Using GPAW with HSE06@PBE, we calculate the electron affinity of 9 films with (0001) faces, one at a time, looking for a value of 3.285 eV within 0.100 eV. The crystal structures had been relaxed with r2SCAN before these calculations were carried out.

Earlier calculations have already provided the band gap for all the candidates, which are listed here.

```
candidate       crystal structure                               film  band gap (eV)
LuInO3(0001)                  R-3                              9.8 Å          3.684
SnO2(0001)                 P3_221                             12.5 Å          3.203
SiO2(0001)                 P3_221                              5.5 Å          5.502
Si3N4(0001)                P6_3/m                              5.9 Å          3.735
Si3As3N(0001)              P6_3/m                              5.7 Å          1.588
BeF2(0001)                 P3_121                             10.6 Å          9.419
ZnSnO3(0001)                  R-3                             14.0 Å          3.632
Lu2S3(0001)                  R-3c                              6.0 Å          2.996
Si2Ge2Cl(0001)                  –  13 Å, H-capped, Cl at the surface          1.118
```

Previous work on films with (0001) faces shows that a larger band gap mostly comes with a smaller electron affinity, which gives us a sensible order in which to try the candidates.

Our first candidate, BeF2(0001), gives 2.121 eV. The value lies below the target, and the next choice is therefore Si3N4(0001), with a smaller band gap of 3.735 eV. Its result is 3.278 eV. The target of 3.285 eV is met within the tolerance, so this is the crystal we wanted.